For MgSiO3 (R-3), the aim is an in-plane stress of 11.38 GPa within 1.00 GPa. The biaxial strain in the (11-20) plane is varied, and each setting is calculated with HSE06 in VASP. The available settings for this search are -3, -1.5, +1.5 and +3 %, so the answer has to be taken from these alone.

The first run, at −1.5 %, gives −7.05 GPa. Because more stretching needs more tensile stress, a result that is too low tells us which side of the range to try next. We therefore choose +3 % and obtain 11.50 GPa.

The result is close enough to the target of 11.38 GPa, and the search stops after two runs. For reference, interpolation between the runs gives about +2.97 % as the setting for exactly 11.38 GPa.